Adjusting biaxial strain in the (0001) plane to reach a target in-plane stress in HfTi4C2N3 (R3m)

The question is at which biaxial strain in the (0001) plane the in-plane stress of HfTi4C2N3 (R3m) reaches -2.7 GPa, within 0.6 GPa. Calculations with PBEsol in VASP are used to answer it. The accessible settings are limited to -1, -0.5, +0.5 and +1 %, and the answer is therefore confined to these values.

At -1 %, the result was -6.1 GPa. It is known that more stretching needs more tensile stress. As the present value is too low, the search moved to +0.5 %, which gave 2.9 GPa. A straight line through the last two runs reaches the target at about -0.43 %. The nearest available setting, -0.5 %, gave -3.0 GPa. This result falls within the accepted tolerance around the target of -2.7 GPa. No further setting was tested.